The question is which of 16 crystals that contain chlorine has a density of 3.33 g/cm³, within 0.10 g/cm³. The density is calculated for one candidate at a time with PBE+D3 in CP2K. Here is the mean atomic mass of each candidate, known beforehand.

```
candidate      structure  mean atomic mass (u)
LiH2ClO             Cmcm                  12.1
AlCl3               C2/m                  33.3
Cs2GeSnBr3Cl3       Pmmm                  80.3
KCl            rock salt                  37.3
SnPbCl6               R3                  67.3
Cs2ClF              R-3m                  80.1
Cs2LiSbCl6        P4/mmm                  60.7
MgZnCl4             Cmmm                  38.6
Cs2GeSnBr4Cl2       Pmmm                  84.8
Cs2GeSnCl6        P4/mmm                  67.0
InAuCl4             C2/m                  75.6
Li4ZnCdCl8         F-43m                  34.9
Mg3Bi2S2Cl8         C2/m                  55.9
CaCdCl4             C2/m                  49.0
Zn3Bi2S2Cl8         C2/m                  64.1
Cd3Bi2S2Cl8         C2/m                  73.5
```

For crystals that contain chlorine, those whose mean atomic mass is higher have mostly had a density that is higher as well, according to earlier results. That guides which candidate comes next.

1. The first candidate is Cs2ClF, and its density comes out as 3.69 g/cm³.
2. That is too high, so the next candidate should have a lower mean atomic mass: Cd3Bi2S2Cl8, with 73.5 u. It gives 4.55 g/cm³.
3. Cd3Bi2S2Cl8 does not follow the rule of thumb: its result moved away from the target. So mean atomic mass is not the whole story. The search goes on. Since the value is too high, a lower mean atomic mass is needed. MgZnCl4 has 38.6 u and gives 2.93 g/cm³.
4. A straight line through the last two results puts the target at a mean atomic mass of about 47.2 u. Of those left, CaCdCl4 comes nearest (49.0 u). It gives 3.08 g/cm³.
5. A linear estimate from the last two results gives a mean atomic mass of about 66.3 u. The closest remaining candidate is Cs2GeSnCl6 (67.0 u). Its result is 3.40 g/cm³.

So this is the crystal that fits the target of 3.33 g/cm³. The search ends after five runs.